### Searching crystals that contain palladium for a target density

We look among 9 crystals that contain palladium for one with a density of 8.88 g/cm³, to within 0.20 g/cm³. Each candidate is calculated separately with PET-MAD-S 1.6 in UPET 0.3.1. For each candidate the mean atomic mass is known in advance. The values are as follows.

| candidate | mean atomic mass (u) |
|---|---|
| YPdBi (half-Heusler) | 135 |
| LiZnPd2 (Heusler) | 71 |
| PdPt2Te3 (Cmc2_1) | 147 |
| CuAgPdSn (Pmn2_1) | 99 |
| AuPdPb8 (C222) | 196 |
| PdSnBr6 (R-3) | 88 |
| Sr2Au3PdGe4 (C222) | 116 |
| LiGaPdF6 (P-31c) | 33 |
| Li2InPd (F-43m) | 59 |

We rely on a trend seen earlier for crystals that contain palladium: where the mean atomic mass is higher, the density is mostly higher as well. This helps decide which candidate comes next. We start with Sr2Au3PdGe4. It gives 9.22 g/cm³. That is above the target, so the next candidate should have a lower mean atomic mass: CuAgPdSn, whose mean atomic mass is 99 u. It gives 10.16 g/cm³. The rule of thumb failed for CuAgPdSn, whose result moved away from the target. Mean atomic mass is only part of the picture, and the search goes on. To bring the value down toward the target, we try a lower mean atomic mass. LiZnPd2, at 71 u, gives 8.78 g/cm³. This crystal meets the target of 8.88 g/cm³ within the tolerance, so it is the one we were looking for, found after three runs.